**Screening crystals that contain indium for a target estimated Vickers hardness**

To find a crystal among 8 crystals that contain indium whose estimated Vickers hardness equals 5.8 GPa within 0.1 GPa, we calculated the estimated Vickers hardness candidate by candidate using PBE+D3(BJ) in CP2K. Earlier calculations provide the bulk modulus for each candidate, and these values are collected in the following table.

```
candidate   structure  bulk modulus (GPa)
AlInP2          P-4m2               75.80
AlIn2As3        I-4m2               59.34
AlInB2Sb4       P-4m2               67.05
AlInP2            R3m               75.53
GaIn2N3         I-4m2              141.04
In3AsP2          P3m1               60.84
InAlSb2           R3m               47.51
AlGaIn2Sb4        I-4               47.03
```

Since earlier results for crystals that contain indium show that a higher estimated Vickers hardness is mostly found where the bulk modulus is higher, the search was directed accordingly. We began with In3AsP2, for which the calculation yields 4.4 GPa. The value falls short of the target, and we therefore selected AlInP2 (R3m), whose bulk modulus of 75.53 GPa is higher. Its calculation gives 5.8 GPa. AlInP2 (R3m) meets the target with 5.8 GPa, after two runs in total.